Calculations with PET-OMat-S in UPET were used to find at which pressure the mean nearest-neighbour distance of TiNb3N4 (R-3m) came to 2.189 Å, within 0.001 Å. No runs were possible at settings other than 0, 1.5, 3 and 6 GPa.

The first run, at 3 GPa, gave 2.181 Å. The last value was too low. The next setting, 1.5 GPa, was taken from the side indicated by the fact that pressure usually brings the atoms closer together, and the run gave 2.185 Å. From the last two runs, a linear estimate placed the target near 0.0 GPa. The closest setting that could be used was 0 GPa, where the value was 2.189 Å. Since this lay within the tolerance, the search was complete.